Task: find the biaxial strain in the (100) plane at which the band gap of GeS (Pnma) reaches 1.94 eV, within 0.01 eV. Calculations use HSE06@PBE in GPAW 26.7.0. The crystal structures were relaxed beforehand with rev-vdW-DF2. The calculations cover -2.4, -1.2, 0, +1.2 and +2.4 %. No other settings are available.

First run, at 0 %: 1.66 eV. That is too low. One run does not show which way to go, so a second run is made at +2.4 %. It gives 1.94 eV. This falls within the tolerance, and the search is done.